# Si7Ge (P-4m2): band gap as controlled by biaxial strain in the (001) plane

The aim is to find the biaxial strain in the (001) plane at which Si7Ge (P-4m2) has a band gap of 0.441 eV (tolerance 0.020 eV). Calculations were run with PBE in VASP 6.6.1. The available settings are limited to -3, -2, -1 and 0 %.

The first run, at 0 %, gives 0.554 eV.
The first run used a setting at one end of the available range, and its value was too high. Only settings on one side therefore remain, and the next is −1 %, which gives 0.450 eV.
The result at −1 %, 0.450 eV, is within tolerance. In total, two runs were needed.